This section asks one question. What biaxial strain in the (0001) plane gives La2O3 (P-3m1) a band gap of 3.863 eV, within 0.003 eV? Runs with PBE in VASP 6.6.1 settle it. The calculations can be done at -0.5, 0, +0.5 and +1 % only.

The search begins at +1 %, with a result of 3.764 eV. The search started from an extreme setting. That run gave a value that was too low. All remaining settings therefore lie on one side. The next choice was +0.5 %, which gave 3.816 eV. Drawing a straight line through the last two results gives about +0.05 %. The run at 0 %, the nearest setting, yields 3.854 eV. The direction was right, the step too short. A run at -0.5 % goes further and gives 3.861 eV. The result lies within the tolerance. No further runs are needed.